The objective is a mean nearest-neighbour distance of 2.234 Å for YCBr (single layer), to within 0.003 Å, by adjusting the share of Br replaced by I. Each run is a PET-OMAD-S calculation in UPET. Calculations are available only at the following settings: 0, 25, 50, 75 and 100 %.

The search begins at 0 %, which gives 2.168 Å.

With the first run at the limit of the range giving too low a value, the remaining settings all lie on one side of it. Of these, 50 % is taken next. The result is 2.202 Å.

The linear estimate based on the last two runs is approximately 97 %. The closest setting that can be used is 100 %, and it yields 2.235 Å.

This satisfies the tolerance, and the search is concluded.